Goal: find the biaxial strain in the (11-20) plane that brings the mean nearest-neighbour distance of B2SbAs (R3m) to 2.137 Å within 0.003 Å, using PET-MAD-S 1.6 calculations in UPET. For this check, calculations are possible at 0, +1.5, +3 and +4.5 % only, and I cannot add intermediate settings.

My first setting was +3 %, which gives 2.152 Å. Status: the value is too high. From physics, stretching a crystal usually moves its atoms apart. I therefore ran +1.5 % next, which returned 2.135 Å. This is close enough to the target of 2.137 Å, and the search ends after two runs. An interpolation between the runs puts the exact value of 2.137 Å at about +1.68 %.